Among 8 crystals with the zinc-blende structure, we search for one with a maximum zone-centre phonon frequency without LO shift of 536.9 cm⁻¹, within 10.0 cm⁻¹, calculating each candidate in turn with PET-OMat-S+D3(BJ) in UPET. Earlier work has calculated the bulk modulus for all candidates. The table lists them.

| candidate | bulk modulus (GPa) |
|---|---|
| AlSb | 54 |
| GaAs | 66 |
| AlN | 198 |
| ZrC | 141 |
| InSb | 39 |
| InN | 126 |
| GaSb | 49 |
| HgTe | 41 |

The search draws on a trend in earlier results for crystals with the zinc-blende structure. Those with a higher bulk modulus mostly show a higher maximum zone-centre phonon frequency without LO shift.

For AlSb, the first candidate, the calculation returns 317.4 cm⁻¹.

Since the value lies below the target, we choose InN for its higher bulk modulus, 126 GPa. Its result is 448.5 cm⁻¹.

That is too low, so we pick a crystal with a higher bulk modulus: ZrC, with 141 GPa. It gives 531.9 cm⁻¹.

With that, the search finds its crystal and ends.